For RuO2 (rutile), we searched for the strain along [001] under uniaxial stress at which the transverse strain equals −0.371 % to within 0.040 %, using LDA as implemented in VASP. The setting can take only the values -1, -0.5, +0.5 and +1 %, and no other values were available for the calculations.

We started at +0.5 %, which gives −0.186 %.

At this point the value is too high. It is known that a crystal that is stretched in one direction usually shrinks across it. Following this, we chose +1 %, which gives −0.367 %.

The result falls within the tolerance, which completes the search after two runs.